Which of the 12 crystals of three elements reaches a shear modulus of 37.88 GPa, within 2.00 GPa? To answer this, SOGGA calculations in VASP 6.6.1 are run for one candidate at a time. Listed below is the mean nearest-neighbour distance of every candidate, as obtained in earlier calculations.

| candidate | mean nearest-neighbour distance (Å) |
|---|---|
| AgInTe2 (I-42d) | 2.7487 |
| CuSi2P3 (Imm2) | 2.2222 |
| CaCuBi (half-Heusler) | 2.8396 |
| Ga6As5N (P31m) | 2.2303 |
| MgBe3Se4 (P-43m) | 2.2859 |
| GaAgSe2 (I-42d) | 2.4600 |
| LaScO3 (P-6m2) | 2.2059 |
| TeSeO6 (R-3) | 1.8273 |
| Y3AlO6 (R3) | 2.0268 |
| Lu4SeS3 (Pm-3m) | 2.6799 |
| CaCuBi (P6_3mc) | 2.8144 |
| CaCuBi (Pnma) | 2.8329 |

Among crystals of three elements, a larger mean nearest-neighbour distance has mostly gone with a lower shear modulus in earlier results. The choice of candidates follows this trend. The search opens with TeSeO6, which gives 115.20 GPa. Since the result is above the target, the next candidate has a larger mean nearest-neighbour distance. The choice is CaCuBi (Pnma) (2.8329 Å), which gives 32.54 GPa. The last two results, joined by a straight line, point to a mean nearest-neighbour distance near 2.7679 Å. Next is AgInTe2, whose mean nearest-neighbour distance of 2.7487 Å is closest, and it gives 14.42 GPa. Contrary to expectation, the value for AgInTe2 is further from the target, showing that the mean nearest-neighbour distance is not the only factor. The search continues from here. With the result too low, GaAgSe2 is chosen for its smaller mean nearest-neighbour distance of 2.4600 Å. It yields 17.55 GPa. With the result too low, LaScO3 is chosen for its smaller mean nearest-neighbour distance of 2.2059 Å. It yields 37.93 GPa. Here the search stops, since this crystal meets the target within the tolerance.